For SiO2 (P3_221), the biaxial strain in the (0001) plane is sought at which the density equals 2.64 g/cm³ to within 0.01 g/cm³. The runs use non-SCC DFTB in DFTB+. Calculations can be done at 0, +1.2, +2.4 and +3.6 % and at no other setting.

Starting at +2.4 %, the result is 2.58 g/cm³.

It is known that stretching a crystal usually lowers its density. With the current value too low, the search continues at +1.2 %, which yields 2.64 g/cm³. This is within the tolerance, and the search ends.